### Finding the strain along [0001] under uniaxial stress that gives Mg2AsCl (R3m) a chosen volume per atom

At which strain along [0001] under uniaxial stress does the volume per atom of Mg2AsCl (R3m) reach 27.609 Å³, to within 0.020 Å³? Calculations with PBE in ABINIT 10.8.3 are used to find out. Only the settings 0, +0.75, +1.5 and +2.25 % are available for calculation.

A first calculation at 0 % yields 27.457 Å³. As things stand the result is too low. We know that stretching a crystal usually gives it more volume, and this points towards +1.5 %. That setting gives 27.769 Å³. From the last two runs, a linear estimate places the target near +0.73 %. The run at +0.75 %, the nearest available, yields 27.615 Å³. This is within the tolerance of the target, and the search is complete.